Setting the share of Sr replaced by Ca to obtain a given lattice parameter a for Sr2BrN (R-3m)

Using PBEsol in VASP, we determine the share of Sr replaced by Ca at which Sr2BrN (R-3m) attains a lattice parameter a of 3.812 Å, to within 0.010 Å. We compute this quantity only at 0, 25, 50, 75 and 100 %.

At 25 %, the calculation yields 3.837 Å. This is too high, and a single run does not show which way to go, so we add a second run at 50 %, which gives 3.782 Å. The results for 25 % and 50 % enclose the target of 3.812 Å, but the available settings do not allow a closer approach. The nearest result comes from 25 % and equals 3.837 Å. Linear interpolation gives an estimate of about 36 % for the target.